## Search among films that contain potassium for a target ionisation energy

Task: find which of 13 films that contain potassium has an ionisation energy of 4.7 eV, within 0.2 eV. The ionisation energy is calculated for one candidate at a time with PBE in Quantum ESPRESSO.

Earlier calculations give the following values of band gap for the candidates.

| candidate | crystal structure | film | band gap (eV) |
|---|---|---|---|
| K6Au6Ge3Te4Se8(010) | – | 10 Å, Te at the surface | 1.3 |
| K2PtF6(10-10) | P-3m1 | 10.2 Å | 2.5 |
| KCaCO3F(11-20) | P-6m2 | 10.3 Å | 4.0 |
| K4BeAsP(11-20) | R3m | 11.3 Å | 0.5 |
| K4NaCl5(11-20) | R-3m | 8.8 Å | 4.3 |
| K2Si2Pb2O7(10-10) | P-3 | 14.9 Å | 3.1 |
| K2SnTe3(001) | Cmce | 8.8 Å | 1.4 |
| RbKGeF6(11-20) | P3m1 | 5.9 Å | 5.5 |
| K2HCl(11-20) | R-3m | 6.4 Å | 2.8 |
| KNa2AuO2(001) | Pnnm | 5.9 Å | 0.9 |
| K2PtBr6(111) | Fm-3m | 6.1 Å | 1.6 |
| KYF4(11-20) | R-3m | 6.0 Å | 6.2 |
| K2NaCl3(110) | I4/mmm | 9.3 Å | 4.8 |

Guiding rule, from earlier results for films that contain potassium: the band gap and the ionisation energy mostly rise together, so a larger band gap points to a higher ionisation energy.

Run 1: K2HCl(11-20), 3.9 eV. Below target. The next candidate, KCaCO3F(11-20), has a larger band gap of 4.0 eV and returns 5.7 eV. A straight line through the two latest points meets the target near a band gap of 3.3 eV, so K2Si2Pb2O7(10-10) (3.1 eV) is chosen. Result: 4.7 eV. This is the crystal that was looked for, and the search ends.